The aim here is to find the share of Nb replaced by W at which Nb (bcc) attains a Debye temperature of 371 K, to within 3 K. The answer comes from calculations with PBEsol, run in VASP. Calculations are available only at the following settings: 25, 50, 75 and 100 %.

The search begins at 100 %, where the result is 377 K.

With the extreme setting of the first run giving too high a result, every remaining candidate lay on a single side of it. Of these, 75 % was tried next, and the calculation returned 369 K.

This meets the target within the tolerance, and two runs were needed in all.

Between the runs, the value should pass through exactly 371 K at approximately 81.2 %.